A shear modulus of 39.17 GPa is wanted, within 3.00 GPa. The candidates are 9 crystals of space group Pm-3m. Each is calculated in turn, with PET-OMat-S in UPET. Values of mean nearest-neighbour distance from earlier calculations are available for all candidates. They are shown here.

```
candidate  mean nearest-neighbour distance (Å)
Ca3GeN                                  2.6110
YRh3B                                   2.2725
EuB6                                    1.8682
HgRu3C                                  2.2208
ZnCr3N                                  2.0783
Ni3PdSi8                                2.3763
Ca3GeAs                                 2.9818
NiRu3Si8                                2.3979
Sc3GeSn                                 2.7196
```

For crystals of space group Pm-3m, earlier results indicate that a larger mean nearest-neighbour distance mostly goes with a lower shear modulus. The candidates are chosen with this in mind. For YRh3B, taken first, a shear modulus of 93.54 GPa is found. Too high a value is found. Next comes Sc3GeSn, whose mean nearest-neighbour distance is larger, at 2.7196 Å. The result is 37.08 GPa. This crystal meets the requirement. The search is finished after two runs.